We searched 10 crystals of three elements for an elastic constant C44 of 58 GPa (tolerance 2 GPa), calculating one candidate after another with r2SCAN in GPAW 26.7.0. For each candidate, the volume per atom from earlier calculations is as follows:

```
candidate                   volume per atom (Å³)
Rb2PtCl6 (Fm-3m)                           27.29
Al3SbP2 (P3m1)                             23.27
AlIn2Sb3 (P3m1)                            33.05
Lu3TlC (Pm-3m)                             21.41
CsCdBr3 (cubic perovskite)                 34.05
LaTlS2 (R-3m)                              29.35
Al4SbP3 (P-43m)                            22.56
ZnSnAs2 (I-42d)                            25.17
CdZnS2 (P-4m2)                             22.21
Li2CuSn (F-43m)                            15.44
```

Among earlier results for crystals of three elements, those with a larger volume per atom mostly have a lower elastic constant C44, which guides the choice here.

We began with Al3SbP2, which gives 38 GPa.

Since the value falls short, we chose Li2CuSn, with a smaller volume per atom of 15.44 Å³, and obtained 59 GPa.

That identifies the crystal sought, and no further candidates are needed.